### Matching a target bulk modulus within a set of crystals of four elements

The 9 candidates are crystals of four elements, and the aim is a bulk modulus of 172.82 GPa within 5.00 GPa. Calculations use PET-OMAD-S in UPET 0.3.1, one candidate per run. Values of volume per atom from earlier calculations are given for each candidate in the table below.

| candidate | volume per atom (Å³) |
|---|---|
| MgZnCd2Te4 (Pm) | 32.40 |
| Zr2Ti2SiGe (C2/m) | 17.61 |
| AlGa6Sb2As5 (Cm) | 24.30 |
| Zn2CdHgSe4 (P3m1) | 25.33 |
| TaReMoP3 (P-6) | 14.38 |
| Cd2Sn2As3P (C2) | 27.20 |
| TaNbCu6Se8 (P-42m) | 21.84 |
| PdPt3Si3Ge (Pm) | 15.10 |
| Hf4Ta5NbSi6 (P3) | 16.63 |

The choice was guided by earlier results for crystals of four elements: where the volume per atom is larger, the bulk modulus is mostly lower. A first calculation, for TaReMoP3, gives 222.59 GPa. The value lies above the target. A larger volume per atom is therefore sought, and Zr2Ti2SiGe, at 17.61 Å³, gives 118.76 GPa. A straight line through the last two points meets the target at a volume per atom of about 15.93 Å³. Hf4Ta5NbSi6 is taken as nearest, at 16.63 Å³, and gives 169.76 GPa. This crystal meets the target. The search was completed in three runs.